The question addressed here is what pressure gives ZnO (wurtzite) a minimum direct gap of 0.775 eV, allowing a deviation of 0.009 eV. It is answered by calculations with PBE in VASP 6.6.1. Runs can be carried out at 0, 5, 10 and 20 GPa and at no other settings.

At 0 GPa, the initial calculation yields 0.718 eV. The value from the first run, taken at an end of the range, was too low. Since the search cannot go further in that direction, it proceeds to 10 GPa, where the value is 0.817 eV. A straight line through the last two runs reaches the target at about 5.8 GPa. The nearest available setting, 5 GPa, gives 0.771 eV. The run at 5 GPa, giving 0.771 eV, lies within the tolerance, which ends the search after three runs.